Calculations with r2SCAN in the unnamed code locate the strain along [001] under uniaxial stress that brings the transverse strain of Sc4AlInN6 (C2/m) to 0.45 %, within 0.04 %. The runs are restricted to -2, -1, +1 and +2 %.

The first run, at +2 %, gives −0.40 %. The value so far is too low. Since a crystal that is stretched in one direction usually shrinks across it, the next run uses +1 %, which gives −0.20 %. By a straight line through the two latest runs, the target lies at about −2.2 %, so −2 % is next, giving 0.44 %. This is within the tolerance of the target, and the search ends.